Screening crystals of space group P6/mmm for a target elastic constant C33

Using UPET with PET-OMAD-S, 9 crystals of space group P6/mmm are screened one at a time for an elastic constant C33 of 153 GPa, within 8 GPa. For each candidate, the formation energy is already known from earlier calculations:

```json
[
  {"candidate": "ScH2Cl", "formation energy (eV/atom)": -1.0402},
  {"candidate": "LaH2Cl", "formation energy (eV/atom)": -1.0394},
  {"candidate": "TiNbB4", "formation energy (eV/atom)": -0.9730},
  {"candidate": "YH2Cl", "formation energy (eV/atom)": -1.1417},
  {"candidate": "BaSi2", "formation energy (eV/atom)": -0.3916},
  {"candidate": "SrLaGe4", "formation energy (eV/atom)": -0.5843},
  {"candidate": "SrZn2Cu3", "formation energy (eV/atom)": -0.1322},
  {"candidate": "LaZn3Si2", "formation energy (eV/atom)": -0.2092},
  {"candidate": "LiCdC12", "formation energy (eV/atom)": 0.0008}
]
```

Earlier results for crystals of space group P6/mmm show that those with a higher formation energy mostly have a lower elastic constant C33. This guides the choice of candidates.

1. Run 1: LaH2Cl, with 171 GPa.
2. With the result too high, the search moves to TiNbB4, whose formation energy is −0.9730 eV/atom, a higher value. It yields 394 GPa.
3. Contrary to the trend, TiNbB4 moves the result away from the target. The search proceeds with formation energy as a rough guide only. Next, SrZn2Cu3, picked for its higher formation energy of −0.1322 eV/atom because the last value was too high. It returns 149 GPa.

Since this crystal fits, the search stops after three runs.